The aim is to identify one of 9 films that contain aluminium with an ionisation energy of 5.20 eV, accurate to 0.09 eV, and AM05 calculations in Quantum ESPRESSO are carried out candidate by candidate. Structural relaxation preceded the calculations and was performed with PBE.

For each of the candidates, the band gap has already been calculated in earlier work, and these values are collected in the table below.

\begin{tabular}{lrrr}
\hline
candidate & crystal structure & film & band gap (eV) \\
\hline
ScAlInN3(001) & – & 13 Å, In at the surface & 0.25 \\
Al2InAs2P(100) & Imm2 & 8.2 Å & 1.20 \\
Al6As5P(10-10) & P31m & 18.1 Å & 1.46 \\
Al5Sb2As3(110) & – & 10 Å, Sb at the surface & 0.27 \\
Al2GaAs2P(010) & Cm & 4.0 Å & 1.92 \\
Al5As3P2(110) & – & 10 Å, P at the surface & 0.79 \\
AlAs(110) & – & 10 Å, As at the surface & 0.78 \\
Sc2AlN3(001) & Immm & 18.5 Å & 0.63 \\
AlP(10-10) & wurtzite & 13.5 Å & 1.70 \\
\hline
\end{tabular}

The choice of candidates was guided by earlier results for films that contain aluminium, in which a larger band gap is mostly accompanied by a higher ionisation energy.

Calculated first, Sc2AlN3(001) has an ionisation energy of 3.28 eV. Because the last value is too low, Al2GaAs2P(010) is chosen next for its larger band gap of 1.92 eV, yielding 5.57 eV. A straight line through the last two points indicates a band gap of about 1.71 eV, and AlP(10-10), whose band gap of 1.70 eV is the nearest among the rest, returns 5.60 eV. The value for AlP(10-10) departs from the target rather than approaching it, a reminder that the band gap is not the only factor involved. As the result exceeds the target, the search turns to a crystal with a smaller band gap, namely Al6As5P(10-10) (1.46 eV), and obtains 5.27 eV. This crystal is therefore the one that was sought, and the search ended there.